# Which pressure gives WSnS4 (P2/m) the wanted density

This search sought the pressure giving WSnS4 (P2/m) a density of 5.96 g/cm³, within 0.02 g/cm³. All runs used rev-vdW-DF2 with VASP. Runs were possible only at 0, 1, 2 and 3 GPa.

The first run, at 0 GPa, gave 5.66 g/cm³. It is known that pressure raises the density. Because the current value was too low, 1 GPa was chosen next. It gave 5.82 g/cm³. A straight line through the two latest runs gave about 1.9 GPa for the target, so the next run was at 2 GPa, the closest available. It gave 5.95 g/cm³. This was close enough to 5.96 g/cm³ to end the search. In total it took three runs.